We determine, with PBEsol in VASP, the pressure at which InAgO2 (R-3m) attains a lattice parameter c of 18.671 Å to within 0.010 Å. The accessible settings are restricted to 0, 5, 10 and 20 GPa.

The run at 0 GPa returns 18.816 Å.

The value is too high. Since pressure usually shortens the lattice parameters, the next setting is 10 GPa, which gives 18.674 Å.

The result lies within tolerance, so the search stops after two runs.